Among 10 crystals of space group Cm, I am looking for one with a band gap of 2.813 eV, within 0.100 eV. I calculate the band gap one candidate at a time with r2SCAN in VASP. For each candidate, the formation energy from earlier calculations is listed below.

| candidate | formation energy (eV/atom) |
|---|---|
| ZnCd2Hg3Te3Se3 | -0.4181 |
| Cu4Hg2GePbSe2S6 | -0.3110 |
| CaNbVO6 | -2.9900 |
| Al2InBN4 | -0.8329 |
| Al5GaSbAs3P2 | -0.5271 |
| Nb3AsP2 | -0.9950 |
| Ge4SnTe4Se | -0.0954 |
| AlGaSbP | -0.3629 |
| Al4In2Sb3As3 | -0.3664 |
| Al2Ga2InP5 | -0.5699 |

Earlier results for crystals of space group Cm indicate that the band gap tends to be smaller when the formation energy is higher, so I chose candidates with this in mind.

The first candidate is Al2InBN4, with a band gap of 2.537 eV. Since the result is too low, I moved to Nb3AsP2, whose formation energy is lower at -0.9950 eV/atom. The result is 0.000 eV. For Nb3AsP2 the value moved the wrong way, contrary to what the rule of thumb suggests. So the formation energy does not decide everything, and I carry on. Since the result is too low, I moved to CaNbVO6, whose formation energy is lower at -2.9900 eV/atom. The result is 2.862 eV. This crystal is the one that matches the target of 2.813 eV, so the search is complete.